### Which strain along [1-100] under uniaxial stress brings W3MoSe6S2 (P3m1) to the desired minimum direct gap

Using HSE06@PBE in GPAW 26.7.0, I searched for the strain along [1-100] under uniaxial stress at which the minimum direct gap of W3MoSe6S2 (P3m1) equals 1.84 eV, within a tolerance of 0.01 eV. The calculations used crystal structures that had previously been relaxed with PBE+D3(BJ). Runs are possible only at the following settings: -3, -2, -1 and 0 %.

The starting point was 0 %, where the result was 1.69 eV. -1 % was tried next, because the first run, made at the end of the range of settings, gave a value that was too low and left candidates on one side only. It gave 1.74 eV.

The last two runs, joined by a straight line, suggest about -3.0 %. At -3 %, the nearest setting available, the result was 1.84 eV. With this result the target is met within the tolerance, after three runs.